Searching crystals of two elements for a given minimum direct gap

Of 9 crystals of two elements, one is sought whose minimum direct gap is 3.00 eV, within 0.30 eV. Runs use GLLB-SC in GPAW 26.7.0, one candidate after another. Before these calculations, each structure was relaxed using PBEsol.

The table lists the mean atomic mass of each candidate, which is already known.

<table>
<tr><th>candidate</th><th>structure</th><th>mean atomic mass (u)</th></tr>
<tr><td>CdSe</td><td>wurtzite</td><td>95.7</td></tr>
<tr><td>ZnF2</td><td>P6_222</td><td>34.5</td></tr>
<tr><td>Al2O3</td><td>R-3</td><td>20.4</td></tr>
<tr><td>Si2Ge</td><td>Imma</td><td>42.9</td></tr>
<tr><td>BP</td><td>wurtzite</td><td>20.9</td></tr>
<tr><td>TiS2</td><td>I-42d</td><td>37.3</td></tr>
<tr><td>YF3</td><td>P-3m1</td><td>36.5</td></tr>
<tr><td>Pb2O3</td><td>Cmcm</td><td>92.5</td></tr>
<tr><td>BSb</td><td>zinc blende</td><td>66.3</td></tr>
</table>

For crystals of two elements, earlier results link a higher mean atomic mass with a smaller minimum direct gap in most cases. That trend steers the choice of candidate.

The search starts with YF3, whose minimum direct gap comes out at 13.33 eV. Too high. The next candidate should have a higher mean atomic mass, so CdSe (95.7 u) is tried. It gives 1.52 eV. On a linear estimate the target needs a mean atomic mass of about 88.3 u. Among the remaining candidates, Pb2O3 is closest at 92.5 u. Its result is 1.91 eV. Since the value is too low, BSb is chosen for its lower mean atomic mass of 66.3 u. Its result is 2.91 eV. This is the crystal in question, and the search ends.